Among 16 crystals that contain hafnium, one with a formation energy of -2.14 eV/atom ± 0.03 eV/atom is to be found. PBE+D3(BJ) calculations in VASP are made for one candidate at a time. Values of mean nearest-neighbour distance, known for each candidate from previous calculations, are summarised in the following table.

| candidate | mean nearest-neighbour distance (Å) |
|---|---|
| Hf2TiTe3Se3 (Cm) | 2.6767 |
| ZrHf2SnSe8 (P2/m) | 2.6833 |
| Hf3Se2S4 (Cm) | 2.5581 |
| HfSnS4 (P3m1) | 2.5573 |
| HfSnCl8 (P-1) | 2.3931 |
| Hf3TiS8 (P-3m1) | 2.4795 |
| HfTaTe2S2 (P2/m) | 2.5970 |
| ZrHfTe2Se2 (Pm) | 2.7335 |
| ZrHfS4 (P-6m2) | 2.5652 |
| HfGa2CdO6 (P-3m1) | 1.9804 |
| Zr2HfTiTe8 (P2/m) | 2.8327 |
| ZrHf2NbS8 (P-3m1) | 2.5238 |
| HfTiS4 (P3m1) | 2.4766 |
| Hf5Se8S2 (P-3m1) | 2.6316 |
| ZrHf2Te3Se3 (P3m1) | 2.7383 |
| ZrHfTi2S8 (P3m1) | 2.4821 |

Earlier results for crystals that contain hafnium show that those with a larger mean nearest-neighbour distance mostly have a higher formation energy. This was used to guide the choice of candidates. The first candidate is ZrHf2SnSe8, for which -1.06 eV/atom is obtained. With the result above the target, HfGa2CdO6 is calculated next, as its mean nearest-neighbour distance of 1.9804 Å is smaller. This yields -2.15 eV/atom. The target of -2.14 eV/atom is met within the tolerance, so this crystal is the one that was looked for.